### Adjusting the pressure to reach a target lattice parameter b in HfPbSO2 (Pmm2)

Using MACE-MPA-0 in MACE, I searched for the pressure at which the lattice parameter b of HfPbSO2 (Pmm2) equals 5.1228 Å, within a tolerance of 0.0200 Å. Please keep in mind that the runs are restricted to 0, 4, 8, 12 and 16 GPa.

A first run at 0 GPa gave a value of 5.2681 Å. With the result too high, I relied on the fact that pressure usually shortens the lattice parameters. That points towards 4 GPa, which gave 5.1297 Å. As this is within the tolerance, no further runs were needed. The search took two runs in total.